The goal is a transverse strain of 1.0 % for Co4Pd (Cmcm), give or take 0.1 %. The question is what strain along [100] under uniaxial stress gets there. We use PBE calculations in Quantum ESPRESSO to find out. Runs were possible at a fixed set of settings only. These were -3, -1.5, +1.5 and +3 %.

At +3 %, the calculation gives -1.0 %. The search tries +1.5 % next and gets -0.5 %. The reason for this choice is simple. The value was too low, and a crystal that is stretched in one direction usually shrinks across it. Fitting a straight line to the last two runs gives about -3.0 %. So the next run is at -3 %. It gives 1.0 %. The target is reached, and the search ends after three runs.